Going through lead-doped crystals that contain arsenic to hit a chosen maximum gap near the Fermi level

Goal: find, among 10 lead-doped crystals that contain arsenic, a crystal with a maximum gap near the Fermi level of 0.31 eV, within 0.02 eV. We run PBEsol in VASP 6.6.1 on one candidate at a time.

For each candidate, the distance to the site's neighbours is already known from earlier calculations, as shown in the table.

```
candidate    crystal structure                                                                defect  mean distance to neighbours (Å)
AlGa4AsP4                  R3m                                            Pb-doped, cell of 30 atoms                            2.661
GaAlAs2                   P3m1                                            Pb-doped, cell of 36 atoms                            2.751
GaInAsP                    R3m                                            Pb-doped, cell of 28 atoms                            2.749
AlGaSbAs                   R3m                                            Pb-doped, cell of 28 atoms                            2.845
AlIn2As3                  Imm2                                            Pb-doped, cell of 30 atoms                            2.752
Al4Ga2AsP5                  Cm                                            Pb-doped, cell of 36 atoms                            2.669
Al3Ga2AsP4                 R3m                                            Pb-doped, cell of 30 atoms                            2.672
Al2AsP                     R3m  Pb-doped, −1.2% biaxial strain in the (0001) plane, cell of 28 atoms                            2.688
Al6As5P                   P3m1                                            Pb-doped, cell of 36 atoms                            2.750
Al3Ga3As4P2               P3m1                                            Pb-doped, cell of 36 atoms                            2.712
```

In lead-doped crystals that contain arsenic, the trend from earlier results is that the maximum gap near the Fermi level is mostly smaller where the distance to the site's neighbours is larger. We'll let that guide the choice.

Starting with Pb-doped GaInAsP, the result is 0.45 eV. Too high. Next is Pb-doped AlIn2As3, whose distance to the site's neighbours is larger at 2.752 Å, and it gives 0.23 eV. This is too low. A crystal with a smaller distance to the site's neighbours is next. This is Pb-doped Al6As5P, with a distance to the site's neighbours of 2.750 Å. It gives 0.74 eV. The value being too high, the search turns to Pb-doped GaAlAs2, which has a larger distance to the site's neighbours (2.751 Å). Its calculated value is 0.31 eV. So the search stops here: this crystal is the one, found after four runs.